**Searching among crystals that contain gallium for a prescribed band gap**

There are 16 crystals that contain gallium to choose from, and the aim is a band gap of 3.223 eV, within 0.100 eV. Each candidate's band gap is computed separately at the LAK level in VASP. The calculations start from structures that had been relaxed with r2SCAN. The following table lists the known mean atomic mass of all candidates.

| candidate | mean atomic mass (u) |
|---|---|
| AlGaAg2S4 (I-42m) | 55.09 |
| GaIn (Aem2) | 92.27 |
| AlGa4P5 (R3m) | 46.07 |
| GaInBi2 (P4/mmm) | 150.63 |
| GaCuSiO4 (C2/m) | 32.19 |
| Al5GaSb2As4 (Pmm2) | 62.32 |
| GaIn2Se3 (Immm) | 89.38 |
| ScAlGaInAs4 (Pm) | 69.52 |
| Nb3Ga2W3 (R32) | 121.21 |
| AlGaIn3P5 (Imm2) | 59.60 |
| AlGaIn3As4P (Cm) | 77.18 |
| AlGa6InSb8 (F-43m) | 95.89 |
| AlGaBN3 (P3m1) | 24.92 |
| Ga2O3 (C2/m) | 37.49 |
| Al2GaIn5N8 (Cm) | 50.62 |
| GaCuSi2O6 (R3) | 28.54 |

Earlier results for crystals that contain gallium show that those with a higher mean atomic mass mostly have a smaller band gap, and this guides the choice of candidate.

1. The calculation for AlGaIn3P5, the first candidate, yields 2.058 eV.
2. This is too low, so a crystal with a lower mean atomic mass is taken next: AlGaBN3, whose mean atomic mass is 24.92 u. It gives 3.829 eV.
3. On a linear estimate from the last two results, the target corresponds to a mean atomic mass of roughly 36.79 u. The closest remaining candidate is Ga2O3, at 37.49 u, which yields 3.223 eV.

The result agrees with the target of 3.223 eV to within the tolerance, so this crystal is the one required.